**Worked example: which of the crystals that contain zinc has the wanted minimum direct gap**

There are 10 candidates, all of them crystals that contain zinc. We want one with a minimum direct gap of 3.9 eV, accurate to 0.1 eV. The calculations use PBE, run in FLEUR MaX-R8.1. Before these calculations, all structures had been relaxed with LDA.

Each candidate's mean atomic mass is given below. These values are known before the search begins.

| candidate | structure | mean atomic mass (u) |
|---|---|---|
| MgZnO2 | Cmmm | 30.4 |
| ZnS | wurtzite | 48.7 |
| Zn5CdTe6 | P3m1 | 100.4 |
| Zn5CdS6 | P3m1 | 52.6 |
| ZnCdTeSe | Pmm2 | 96.1 |
| Mg3ZnO4 | P4/mmm | 25.3 |
| ZnCd3S4 | P-43m | 66.4 |
| Zn2SeS | P3m1 | 60.4 |
| Zn6SeS5 | P3m1 | 52.6 |
| ZnCdHgS3 | Imm2 | 79.1 |

Among crystals that contain zinc, a higher mean atomic mass mostly goes with a smaller minimum direct gap. This is known from earlier results. It helps us choose the next candidate. The first candidate is Zn5CdS6. Its minimum direct gap comes out as 1.9 eV. Too low. Next comes MgZnO2, with a lower mean atomic mass of 30.4 u. It yields 2.2 eV. The last result lies below the target. We pick Mg3ZnO4, since its mean atomic mass of 25.3 u is lower. Its result is 3.9 eV. That is close enough to 3.9 eV. This crystal is our answer.